Identification of a crystal with a specified minimum direct gap among crystals that contain boron

The aim is to identify which of 11 crystals that contain boron has a minimum direct gap of 9.814 eV within 0.300 eV. Candidates are calculated one after another with mBJ in VASP. Prior to these calculations, all structures were relaxed with PBE.

The candidates are listed below together with their mean atomic mass, which is known beforehand.

```
candidate   structure  mean atomic mass (u)
B4SbAs2P        P-42m                  43.2
Sc3BN4           Amm2                  25.2
B4SbAsP2          R3m                  37.7
B3PN2            Imm2                  15.2
BN           wurtzite                  12.4
RbBe2BO3F2        R32                  22.3
GaBAs2          P-4m2                  57.6
Al3BAs4            Pm                  48.9
SrSnB2O6          R-3                  32.4
Ga3In4BN8          Pm                  49.5
ScBO3            R-3c                  20.8
```

The choice of candidates is guided by earlier results for crystals that contain boron, in which a higher mean atomic mass mostly goes with a smaller minimum direct gap.

For B3PN2, the first candidate, the calculated minimum direct gap is 1.635 eV. This result is below the target, so a crystal with a lower mean atomic mass is taken next: BN, whose mean atomic mass is 12.4 u. It gives 9.603 eV. The target is thereby met within the tolerance, and this crystal is taken as the one looked for.